The minimum direct gap of LiNbO2 (P6_3/mmc) depends on the strain along [11-20] under uniaxial stress. The aim is a value of 1.60 eV, within 0.01 eV. The runs use PBEsol in the unnamed plane-wave code. Calculations are available only at -3, -2, -1 and 0 %.

The starting point is -3 %. There the value is 1.49 eV. The first run used an extreme setting. Its value was too low. Only settings on one side remain. The next run uses -2 %. It gives 1.54 eV. A straight line through the last two runs reaches the target at about -0.8 %. The nearest available setting is -1 %. It gives 1.60 eV. The target of 1.60 eV is reached within the tolerance. The search ends after three runs.